At what thickness of a film with (11-20) faces does MgZn2O3 (P3m1) reach a mean nearest-neighbour distance of 1.8962 Å, to within 0.0020 Å? To find out, we run LDA calculations in VASP at several settings. The set of settings that can be run is fixed to 4.8, 6.4, 8 and 9.6 Å.

Running at 6.4 Å first, we obtain 1.8818 Å. Since the result falls short and a single run shows no direction, we check 8 Å as well. There the value is 1.8971 Å. This is within the tolerance of the target, so the search stops here.